We search among 12 crystals that contain nitrogen for one with an effective hole mass of 0.82 mₑ within 0.07 mₑ, computing one candidate at a time with r2SCAN in VASP 6.6.1. Earlier calculations give the band gap for every candidate, as the following table shows.

```
candidate      structure  band gap (eV)
ScInN2              Amm2            1.2
AgNO3                R3m            1.9
Si5GeN8               Pm            4.7
GaIn4BN6              P3            0.6
MgSi2SnN4             Cm            1.2
Y3Sc2BN6            P3m1            0.5
Ga3InN4              R3m            0.9
Al2InSi3C3N3        P31m            3.4
BaSr2Si6N2O12        P-3            5.4
YAl5N6            P4/mmm            1.0
Sc3In4BN8           P3m1            0.7
YScAl2N4              Cm            1.5
```

For crystals that contain nitrogen, earlier results link a larger band gap with a larger effective hole mass in most cases. The next choice relies on this.

We start with YScAl2N4. The calculation gives 0.56 mₑ. To raise the result, we pick Al2InSi3C3N3, whose band gap is larger at 3.4 eV. The calculation gives 0.77 mₑ. With its value inside the tolerance around the target of 0.82 mₑ, this crystal completes the search after two runs.